Using PBE in Quantum ESPRESSO, the biaxial strain in the (001) plane is varied until the density of Ba4Ti5PbO15 (P4/mmm) lies within 0.01 g/cm³ of 6.19 g/cm³. Only the settings 0, +0.75, +1.5 and +2.25 % were available for the runs.

At 0 %, the first run yields 6.37 g/cm³.
So far the result is too high, and because stretching a crystal usually lowers its density, the search moves to +1.5 %. There the calculation gives 6.25 g/cm³.
A straight line through the last two runs reaches the target at about +2.25 %. The nearest available setting is +2.25 %, which gives 6.19 g/cm³.
This is within the tolerance, and the search ends after three runs.